Search among 9 crystals of two elements for a Young's modulus of 247.71 GPa, tolerance 10.00 GPa. Each candidate run separately with PW91 in VASP. Earlier calculations give the mean nearest-neighbour distance of each candidate. They are listed below.

| candidate | mean nearest-neighbour distance (Å) |
|---|---|
| YCd3 (Fm-3m) | 3.113 |
| Li3Zn (Fm-3m) | 2.776 |
| SiGe (NiAs type) | 2.651 |
| ScTe (NiAs type) | 2.955 |
| FeNi3 (Cu3Au type) | 2.505 |
| SiC (zinc blende) | 1.897 |
| GeSe (R3m) | 2.680 |
| AlN (zinc blende) | 1.905 |
| Ni3Si (Cu3Au type) | 2.482 |

We pick using a trend seen before in crystals of two elements. Those with a larger mean nearest-neighbour distance mostly have a lower Young's modulus. The trend is not assumed beyond crystals of two elements. Started with SiC. Got 435.11 GPa. The value is too high. With a larger mean nearest-neighbour distance of 2.505 Å, FeNi3 is next and gives 243.70 GPa. So this crystal meets the target of 247.71 GPa. Search finished after two runs.